The question here is at which share of Zn replaced by Mg the bulk modulus of ZnSe (wurtzite) reaches 64.67 GPa, within 0.80 GPa. We answer it with calculations using PET-OMAD-S in UPET 0.3.1. Keep in mind that runs exist for 0, 25, 50, 75 and 100 % only.

A first calculation at 75 % yields 48.92 GPa.

This value is too low. With only one run we cannot tell in which direction to move, so we try 50 % next and get 53.30 GPa.

That moved in the right direction but fell short, so we go on to 25 % and get 56.61 GPa.

The last step went the right way but not far enough, so the next run is at 0 %, further on. It gives 64.18 GPa.

This is within the tolerance, so the search stops here.